On the pressure needed for a given mean nearest-neighbour distance in ZrC (NiAs type)

Calculations with r2SCAN in VASP 6.6.1 are used to find at which pressure the mean nearest-neighbour distance of ZrC (NiAs type) comes to 2.3099 Å, within 0.0020 Å. Runs could be performed at 0, 5, 10 and 15 GPa and at no other settings.

The first run, at 0 GPa, gives 2.3551 Å. Here the value was too high, and pressure usually brings the atoms closer together. The next setting chosen on that basis was 5 GPa, giving 2.3386 Å. By a linear estimate from the last two runs, the target lies at about 13.7 GPa. At 15 GPa, the nearest setting available, the value is 2.3095 Å. That result is within the tolerance, and no further runs were needed.